The aim is to find, among 14 crystals that contain antimony, a crystal whose band gap equals 2.54 eV to within 0.20 eV. Candidates are evaluated successively by HSEsol calculations with the unnamed plane-wave code. Prior to these calculations, all structures had been relaxed using PBE. The candidates and their known mean atomic mass are listed as follows.

| candidate | mean atomic mass (u) |
|---|---|
| FeSbO3 (R3c) | 45.1 |
| NiSbO3 (R3) | 45.7 |
| Al2In2Sb3As (R3m) | 90.5 |
| GaInSbAs (P3m1) | 95.3 |
| YNiSb (half-Heusler) | 89.8 |
| Y2TaSbO8 (Cm) | 50.7 |
| Al2B2Sb3As (R3m) | 64.5 |
| Ga2SbP (P-4m2) | 73.0 |
| InAuSb2 (R3m) | 138.8 |
| K4TaSbO6 (P3) | 46.3 |
| Al2Ga2InSb5 (R3m) | 91.7 |
| Ca2TaSbO6 (I4/m) | 47.9 |
| Y2NiPtSb2 (P-4m2) | 112.5 |
| GaSb3As4 (R3m) | 91.8 |

Among crystals that contain antimony, previous calculations indicate that a higher mean atomic mass generally accompanies a smaller band gap, and the selection is made accordingly. The first candidate is K4TaSbO6, with a calculated band gap of 4.08 eV. With the result too high, Ga2SbP is selected for its higher mean atomic mass (73.0 u). Its calculated value is 0.59 eV. Drawing a straight line through the last two points, the target corresponds to a mean atomic mass near 58.1 u. Of those left, Al2B2Sb3As is closest at 64.5 u, and its result is 0.00 eV. The result for Al2B2Sb3As moved away from the target, contrary to the rule of thumb, indicating that the mean atomic mass is not the only factor. The search continues. With the result too low, Ca2TaSbO6 is selected for its lower mean atomic mass (47.9 u). Its calculated value is 2.57 eV. The calculated value for Ca2TaSbO6, 2.57 eV, fulfils the target of 2.54 eV, ending the search after four runs.